We search for the biaxial strain in its plane that brings the mean nearest-neighbour distance of In8Te4Se3S (single layer) to 2.7335 Å ± 0.0010 Å, using PET-MAD-S 1.6 in UPET. Only 0, +0.75, +1.5 and +3 % can be used as settings for the runs.

At 0 %, the first calculation yields 2.7215 Å.

Because stretching a crystal usually moves its atoms apart, a value that is too low points to +1.5 % as the next setting. That run gives 2.7341 Å.

This meets the target within the tolerance, which ends the search.

The interpolated setting for exactly 2.7335 Å is about +1.429 %.